## A search over crystals that contain titanium for a given density

We search 12 crystals that contain titanium for one whose density equals 7.367 g/cm³ within 0.100 g/cm³. Each candidate requires a calculation with PET-OMat-S, carried out in UPET. The table below lists the candidates together with their mean atomic mass, which is already known.

```
candidate   structure  mean atomic mass (u)
ZrTi2NiSi4       Pmm2                 44.75
Ti4AlCdC2       P-6m2                 44.36
HfTiSi          P-62m                 84.81
HfTiSi2Ge2         P2                 71.30
TiSe             Pnma                 63.42
ZrHf2TiO8        Amm2                 52.01
TiTaC            Cmmm                 80.28
TiNb3N4          Pmm2                 47.83
Ba3Ti2SnO9     P4/mmm                 51.36
Ti3Al3C5     P6_3/mmc                 25.87
HfTiCuAs3        Pmm2                 85.78
ZrHfTi2N2        P2_1                 65.58
```

Since earlier results for crystals that contain titanium show that a higher mean atomic mass mostly comes with a higher density, the candidates are chosen with this in mind. The calculation for Ti3Al3C5, the first candidate, yields 3.989 g/cm³. Since the value lies below the target, TiSe follows, with its higher mean atomic mass of 63.42 u. It yields 5.990 g/cm³. The result falls short of the target. The next candidate therefore has a higher mean atomic mass: TiTaC (80.28 u), which gives 9.739 g/cm³. According to a straight line through the last two points, the target lies at a mean atomic mass of about 69.61 u. The remaining candidate closest to this is HfTiSi2Ge2 (71.30 u), giving 7.322 g/cm³. Since this is within the tolerance, this crystal is the one that was looked for.